Target: a maximum lasting d-shell moment of 2.463 μB, within 0.030 μB. Candidates: 14 crystals of space group Fm-3m. Each is calculated in turn with PBEsol+DMFT in w2dynamics. Structures were not relaxed in this step. They had been relaxed beforehand with HSE06. The calculations assume a paramagnet at 600 K. For each candidate, the maximum instantaneous d-shell moment was calculated earlier. The table below collects these values.

```
candidate  max. instantaneous moment of a d shell (μB)
Sr2RuBiO6                                          2.8
SrMnF6                                             3.1
RuPb2BiO6                                          2.7
Ba2RuBO6                                           2.6
BaMnF6                                             3.1
Ba2RuBiO6                                          2.8
MnZnF6                                             3.1
Sr2ScRuO6                                          2.6
Ca2RuBiO6                                          2.8
Ca2ScRuO6                                          2.6
Ba2ScRuO6                                          2.6
Ca2AlRuO6                                          2.6
Ba2LuRuO6                                          2.7
Ba2TlRuO6                                          2.7
```

Earlier results for crystals of space group Fm-3m show a trend. Those with a larger maximum instantaneous d-shell moment mostly have a larger maximum lasting d-shell moment. This guides the choice of candidates. Run 1: Ba2ScRuO6. Result: 2.312 μB. Too low. The next pick is RuPb2BiO6, whose maximum instantaneous d-shell moment is larger, at 2.7 μB. It gives 2.406 μB. Since the value is too low, Ba2RuBiO6 follows. Its maximum instantaneous d-shell moment of 2.8 μB is larger. The calculation gives 2.472 μB. The tolerance is met. This crystal is the result of the search.